# Searching films with (010) faces for a chosen ionisation energy

The goal here is to find, among 10 films with (010) faces, a crystal with an ionisation energy of 5.44 eV, within 0.07 eV. Each candidate is calculated separately with RPBE in GPAW 26.7.0. Before these calculations, the structures had been relaxed with another method, PBEsol.

The band gap of each candidate is known from earlier calculations and is listed below.

| candidate | crystal structure | film | band gap (eV) |
|---|---|---|---|
| Ta2O5(010) | Pmmn | 19.5 Å | 0.78 |
| GaIn2As2P(010) | Cm | 6.2 Å | 0.49 |
| TiGeO4(010) | Cmmm | 12.9 Å | 1.45 |
| HfTiO4(010) | P2_12_12 | 10.1 Å | 2.83 |
| AlGa2Sb3(010) | Imm2 | 19.5 Å | 0.62 |
| GaInN2(010) | Cm | 5.0 Å | 0.69 |
| AlIn2P3(010) | Imm2 | 12.2 Å | 1.39 |
| Al5As2P3(010) | Imm2 | 9.8 Å | 0.99 |
| AlInAsP(010) | Cc | 4.1 Å | 1.98 |
| BaCSNCl(010) | P2_1/m | 6.9 Å | 3.76 |

For films with (010) faces, a larger band gap has mostly gone together with a higher ionisation energy in earlier results, and this helps us decide which candidate to try.

1. A first calculation for TiGeO4(010) gives 7.62 eV.
2. Too high. The next choice is GaIn2As2P(010), with a smaller band gap of 0.49 eV, and it yields 4.95 eV.
3. Drawing a straight line through the previous two points, the target should be near a band gap of 0.67 eV. The nearest remaining candidate is GaInN2(010), at 0.69 eV, which gives 5.17 eV.
4. From a linear estimate, a band gap of about 0.94 eV should hit the target. Of the remaining crystals, Al5As2P3(010) is closest at 0.99 eV, and its result is 5.54 eV.
5. The linear estimate from the last two results is a band gap of about 0.91 eV. The closest remaining candidate is Ta2O5(010), with 0.78 eV, and it yields 5.46 eV.

That is close enough to 5.44 eV, and the search among the crystals is complete.